## Screening titanium vacancies by defect formation energy

Target: a defect formation energy of 3.690 eV, within 0.300 eV, among 11 titanium vacancies. Candidates were calculated one by one with PBEsol in VASP. From earlier calculations, the candidates have the following outward shifts of the neighbours:

| candidate | crystal structure | defect | mean outward shift of neighbours (Å) |
|---|---|---|---|
| Ti2Ag2SiGe | Pmn2_1 | Ti vacancy (7-fold site), cell of 23 atoms | -0.04 |
| TiTaNb2C2 | P3m1 | Ti vacancy, cell of 23 atoms | 0.08 |
| Ti5Re24 | I-43m | Ti vacancy (next to 12 Re and 4 Ti), cell of 28 atoms | -0.02 |
| TiTaNbC3 | Pm | Ti vacancy (site 2 of 2), cell of 23 atoms | 0.06 |
| TiTa3C4 | Cmmm | Ti vacancy, cell of 31 atoms | 0.06 |
| TiNbAlC | P-6m2 | Ti vacancy, cell of 31 atoms | 0.07 |
| HfTiC2 | R-3m | Ti vacancy, cell of 27 atoms | 0.10 |
| HfTiCN | R3m | Ti vacancy, cell of 27 atoms | 0.11 |
| TiGeO4 | Cmmm | Ti vacancy, cell of 23 atoms | 0.11 |
| Ti2TaNbSi4 | Pmmm | Ti vacancy (next to 8 Si and 4 Ta), cell of 31 atoms | -0.09 |
| Ti8CN3 | P-4m2 | Ti vacancy (site 1 of 4), cell of 23 atoms | 0.03 |

The choice is guided by earlier results for titanium vacancies: in these, a larger outward shift of the neighbours usually comes with a higher defect formation energy. We began with the Ti vacancy in Ti5Re24, which gives 3.107 eV. The result is below the target, so we moved to the Ti vacancy in TiTaNbC3, whose outward shift of the neighbours is larger at 0.06 Å. It gives 6.504 eV. The value is too high, so the next candidate, the Ti vacancy in Ti8CN3, has a smaller outward shift of the neighbours (0.03 Å). It yields 4.195 eV. The closest result was 4.195 eV, obtained for the Ti vacancy in Ti8CN3. That is not close enough, as the results and the guiding rule indicate an outward shift of the neighbours between -0.02 Å and 0.03 Å, and no candidate left untried lies in that range. The search therefore closes without a result.